**Finding the biaxial strain in the (111) plane that gives AlAs (zinc blende) a chosen strain normal to the plane**

For AlAs (zinc blende), the strain normal to the plane is to be brought to -0.985 % within 0.100 % by choosing the biaxial strain in the (111) plane. Runs use r2SCAN in the unnamed code. The choice is restricted to -2, -1, +1 and +2 %.

The first run, at +1 %, gives -0.475 %. The value so far is too high. Since a crystal that is stretched in a plane usually gets thinner across it, the next setting is +2 %, on the side this points to. It gives -0.931 %. +2 % is the answer, with -0.931 %. In total the search used two runs.